**Screening of germanium-doped crystals that contain silicon for a chosen substitution energy**

Among 11 germanium-doped crystals that contain silicon, we search for one with a substitution energy of 0.71 eV within 0.05 eV. Candidates are computed one by one using SevenNet-l3i5 in SevenNet. Earlier calculations give the change in volume per atom of each candidate, as listed below.

```
candidate   crystal structure                      defect  change in volume (%)
TiPt3Si4                   Pm  Ge-doped, cell of 32 atoms                  0.84
Li2Si                    R-3m  Ge-doped, cell of 24 atoms                  0.67
Ti3SiC2              P6_3/mmc  Ge-doped, cell of 48 atoms                  0.34
W3MoSi8                  Pmmm  Ge-doped, cell of 24 atoms                  0.95
Nb3Si                   Pm-3n  Ge-doped, cell of 32 atoms                  0.37
Cu2HgSiTe4              I-42m  Ge-doped, cell of 40 atoms                  0.51
CaIn2Si2                 Cmm2  Ge-doped, cell of 30 atoms                  0.00
Si                    diamond  Ge-doped, cell of 32 atoms                  0.46
Co2NiSi6                P-3m1  Ge-doped, cell of 36 atoms                  0.63
PtIrSi2                Pmn2_1  Ge-doped, cell of 32 atoms                  0.53
SiPb                 wurtzite  Ge-doped, cell of 36 atoms                 −1.62
```

Within germanium-doped crystals that contain silicon, previous results link a larger change in volume per atom mostly to a higher substitution energy. The next candidate is chosen with this in mind.

First in line is Ge-doped Cu2HgSiTe4, with a substitution energy of −0.04 eV. Since the value is too low, Ge-doped W3MoSi8 is tried next, having a larger change in volume per atom of 0.95 %. It yields 0.72 eV. The result matches the target of 0.71 eV, so this crystal is the one sought.